### Picking out one of the crystals that contain gallium by its elastic constant C13

Among 10 crystals that contain gallium, I looked for one with an elastic constant C13 of 113 GPa (within 3 GPa), calculating the candidates one after another with PBEsol in the unnamed plane-wave code.

The candidates and their mean nearest-neighbour distances, as obtained in earlier calculations, are as follows:

```
candidate    structure  mean nearest-neighbour distance (Å)
ScGa5N6             R3                               1.9566
Ga2In3As3P2        R3m                               2.4899
ZnGa2SnN4        I-42m                               1.9809
Lu5Y2GaN8       P4/mmm                               2.3002
Hf2GaC        P6_3/mmc                               2.4173
GaIn6P7            R3m                               2.5018
AlGa2In3As6       P3m1                               2.5075
ScAlGaInO6          R3                               1.9523
ScGaIn2O6        P-6m2                               2.0320
GaCuHg2Se4         I-4                               2.4559
```

In earlier results for crystals that contain gallium, those with a larger mean nearest-neighbour distance have mostly had a lower elastic constant C13, and this guides the choice here.

For the first candidate, ZnGa2SnN4, the calculated elastic constant C13 is 136 GPa.

As the result lies above the target, the search continues with ScGaIn2O6, where the mean nearest-neighbour distance is larger at 2.0320 Å, and obtains 114 GPa.

The calculation for ScGaIn2O6 gives 114 GPa, which satisfies the target, and the search ends after two runs.